We seek, among 12 crystals that contain molybdenum, a crystal with a linear thermal expansion coefficient at 300 K of 13.15 ×10⁻⁶/K. A deviation of 0.30 ×10⁻⁶/K is accepted. Each candidate is calculated separately with PBEsol, using VASP 6.6.1. The formation energy of each candidate is known from earlier calculations. The values are listed below.

```
candidate  structure  formation energy (eV/atom)
BaSrMo2O8        I-4                     −2.6325
Al5Mo         P6_322                     −0.2414
Nb3Mo          Fm-3m                     −0.0635
Ta2MoN3        P-6m2                     −1.0490
Mo3P2C           R32                     −0.3990
CaMoS4        I4_1/a                     −0.8671
MoP             Pnma                     −0.6689
MoGe2         I4/mmm                     −0.2369
TaW2Mo         F-43m                     −0.1133
NbMo            Cmmm                     −0.0867
SrMo2PbO8        I-4                     −2.2649
BaMoO4        I4_1/a                     −2.6380
```

The choice is guided by a trend. For crystals that contain molybdenum, those with a higher formation energy mostly show a smaller linear thermal expansion coefficient at 300 K.

We begin with MoP. The result is 6.40 ×10⁻⁶/K. This is too low. The next candidate should have a lower formation energy. We take BaSrMo2O8, with a formation energy of −2.6325 eV/atom. It gives 12.97 ×10⁻⁶/K. The search is complete after two runs. This is the crystal sought.